We want the volume per atom of TiVO4 (Cmmm) to be 10.309 Å³, give or take 0.006 Å³. The setting we change is the strain along [001] under uniaxial stress. Each run is a PBE calculation in VASP 6.6.1. Only a fixed set of settings can be run: -3, -2, -1 and 0 %.

The first try is at 0 %, and it gives 10.381 Å³.

The last value was too high. Since stretching a crystal usually gives it more volume, the right move is toward −1 %. The result there is 10.344 Å³.

A straight line through the last two points meets the target at roughly −1.9 %. So we try −2 % next. The result is 10.305 Å³.

Target met: −2 % gives 10.305 Å³. In total we made three runs.

The following table sums up the runs. Rows follow the order in which they were made.

\begin{tabular}{lr}
\hline
strain (\%) & volume per atom (Å³) \\
\hline
0 & 10.381 \\
-1 & 10.344 \\
-2 & 10.305 \\
\hline
\end{tabular}